Searching crystals of space group R-3c that contain oxygen for a wanted effective hole mass

Among 12 crystals of space group R-3c that contain oxygen, which one reaches an effective hole mass of 2.4 mₑ, within 0.1 mₑ? We calculate the effective hole mass with LDA in VASP 6.6.1, candidate by candidate.

The minimum direct gap of every candidate is known from earlier calculations. Here they are.

| candidate | minimum direct gap (eV) |
|---|---|
| Ga2O3 | 3.3 |
| Ba3W2O9 | 3.4 |
| NbCuO3 | 0.4 |
| LaScO3 | 4.0 |
| LuYO3 | 3.7 |
| Sr3W2O9 | 3.3 |
| ScAlO3 | 4.0 |
| W2Pb3O9 | 2.9 |
| Ba3NaBiO6 | 2.2 |
| Sr3Mo2O9 | 2.8 |
| Sr3Te2O9 | 2.3 |
| LaLuO3 | 3.8 |

The trend holds within crystals of space group R-3c that contain oxygen. Earlier results link a larger minimum direct gap to a smaller effective hole mass in most cases. So the minimum direct gap guides the choice.

1. The first candidate is W2Pb3O9. Its effective hole mass comes out as 0.8 mₑ.
2. The last result is too low. So the next candidate has a smaller minimum direct gap: NbCuO3, at 0.4 eV. It gives 2.5 mₑ.

This crystal is the one sought. The search took two runs.